Which of 9 crystals of space group P3m1 has a minimum direct gap of 3.04 eV, within 0.10 eV? The minimum direct gap is calculated with SCAN in VASP 6.6.1, one candidate at a time. The mean atomic mass of each candidate is already known and is listed in the table below.

| candidate | mean atomic mass (u) |
|---|---|
| SrAlSiH | 35.9 |
| LuYO3 | 62.4 |
| MgCd2Te3 | 105.3 |
| SrAlGeH | 47.1 |
| GaInSbP | 84.3 |
| SrAlSnH | 58.6 |
| ScGaInN3 | 45.3 |
| ScGaSb2 | 89.5 |
| YAl2N3 | 30.8 |

For crystals of space group P3m1, previous results suggest a simple guide: where the mean atomic mass is higher, the minimum direct gap is mostly smaller. The candidates are picked with this in mind.

The search starts with SrAlGeH, which gives 1.49 eV.

The value is too low. A lower mean atomic mass should help, so YAl2N3 (30.8 u) is next. Its result is 3.06 eV.

This crystal is the one that was looked for, so the search ends here.